For 10 crystals of three elements, PBEsol calculations in VASP determine the maximum zone-centre phonon frequency without LO shift one crystal at a time until one matches 553.0 cm⁻¹ within 20.0 cm⁻¹. From earlier calculations, the mean nearest-neighbour distance of every candidate is known:

| candidate | structure | mean nearest-neighbour distance (Å) |
|---|---|---|
| Al5GaN6 | Pm | 1.896 |
| Al8As5P3 | Pm | 2.407 |
| PbSnS2 | P4/nmm | 2.864 |
| Al5As2P3 | I-4m2 | 2.394 |
| LaPd2Ge2 | I4/mmm | 2.666 |
| ZnNi3C | Pm-3m | 2.015 |
| Sr3SbCl3 | Pm-3m | 3.109 |
| InFe3C | Pm-3m | 2.065 |
| Mg3ZnO4 | Pmmm | 2.104 |
| LaSeF | P6_3/mmc | 2.658 |

This trend holds for crystals of three elements in earlier results: as the mean nearest-neighbour distance gets larger, the maximum zone-centre phonon frequency without LO shift mostly gets lower. It guides which candidate comes next.

The search begins with Al5GaN6, which gives 779.9 cm⁻¹.

That is too high, so the next candidate has a larger mean nearest-neighbour distance: Al5As2P3, at 2.394 Å. It gives 457.0 cm⁻¹.

From a straight line through the last two points, the target lies at a mean nearest-neighbour distance near 2.246 Å. The nearest remaining crystal, Mg3ZnO4 at 2.104 Å, returns 564.9 cm⁻¹.

This is the crystal the search looks for, so the search stops.